Search for a wanted formation energy among crystals of space group Cmmm

We look for a crystal with a formation energy of -3.48 eV/atom, within 0.10 eV/atom, among 12 crystals of space group Cmmm. Candidates are calculated one at a time with PBEsol, using VASP. The table below lists the mean atomic mass of each candidate, which is already known.

```
candidate  mean atomic mass (u)
CrCoBr4                   71.76
ScWO4                     48.80
Fe5Co3Ni2                 57.34
MnNF                      29.31
LuYOs4Si4                113.71
W2MoO9                    50.64
Y2AlGaPd8                 93.82
WSO2                      61.97
TaCrS4                    60.20
Ca3ZnF8                   28.13
Al4CuIr                   60.62
ZrTiO4                    33.85
```

In earlier results for crystals of space group Cmmm, the mean atomic mass and the formation energy mostly rise together, so that a higher mean atomic mass tends to mean a higher formation energy. The candidates are picked with this in mind.

First, W2MoO9 is calculated, giving -2.11 eV/atom. This is too high, so the next candidate has a lower mean atomic mass: Ca3ZnF8, whose mean atomic mass is 28.13 u. It gives -3.49 eV/atom. This is the crystal the search was looking for.